# Finding the biaxial strain in the (0001) plane that gives ZrS2 (CdI2 type) a chosen band gap

This search uses PBE+D3(BJ) in GPAW to find the biaxial strain in the (0001) plane at which ZrS2 (CdI2 type) reaches a band gap of 0.54 eV within 0.01 eV. Keep in mind that the search is limited to the settings -1.5, -1, -0.5 and 0 %, because runs can only be carried out at these.

Our first calculation is at 0 %. The result is 0.63 eV. With the starting setting at one extreme and its result too high, the remaining options all lay in one direction. Following that direction, -0.5 % was run next and gave 0.60 eV. The last two runs define a straight line, and it meets the target at about -1.50 %. Since -1.5 % is the nearest setting we can use, we run there and find 0.54 eV. The value is within the tolerance, which completes the search after three runs.